Among 14 crystals that contain lead, I searched for one whose maximum zone-centre phonon frequency without LO shift is 716 cm⁻¹ to within 30 cm⁻¹. Each candidate was calculated separately with PBE in VASP 6.6.1. The volume per atom of each candidate is known from earlier calculations and is listed below.

| candidate | structure | volume per atom (Å³) |
|---|---|---|
| GePbC2 | P-4m2 | 15.5 |
| YPbPTe | P4/mmm | 28.9 |
| BaPbSO6 | F-43m | 15.8 |
| CdPbTe2 | P3m1 | 41.9 |
| HgPbTeSe | P3m1 | 39.2 |
| MgNb2Pb3O9 | P-3m1 | 13.5 |
| PbClF | P4/nmm | 21.1 |
| SiGe2Pb | P-4m2 | 27.0 |
| Sr2HfPbO6 | P4/mmm | 14.9 |
| Si2PbC3 | Imm2 | 12.7 |
| MnPbO3 | P6_3/mmc | 13.1 |
| Pb6TeSe2S3 | P4/mmm | 29.5 |
| Sr2SnPbO6 | I4/m | 14.6 |
| CsPbCl3 | cubic perovskite | 37.4 |

Among crystals that contain lead, earlier results indicate that a larger volume per atom usually comes with a lower maximum zone-centre phonon frequency without LO shift. This tells me which candidate to try.

I started with Si2PbC3 and obtained 825 cm⁻¹. To bring the value down, I picked BaPbSO6, with a larger volume per atom (15.8 Å³), and got 723 cm⁻¹. This crystal is the one I was looking for.